This search looks for the biaxial strain in the (0001) plane that gives MoN (P6_3mc) a density of 9.67 g/cm³, allowing 0.03 g/cm³. All runs are done in VASP 6.6.1 with LDA. The settings at which a run can be performed are -2, -1, 0, +1 and +2 %, and no intermediate values are available.

Run 1 is made at 0 %. Result: 9.41 g/cm³. So far the result is too low. It is known that stretching a crystal usually lowers its density. The next setting is therefore -2 %, and it yields 9.67 g/cm³. This meets the target of 9.67 g/cm³: at -2 % the value is 9.67 g/cm³. The search took two runs.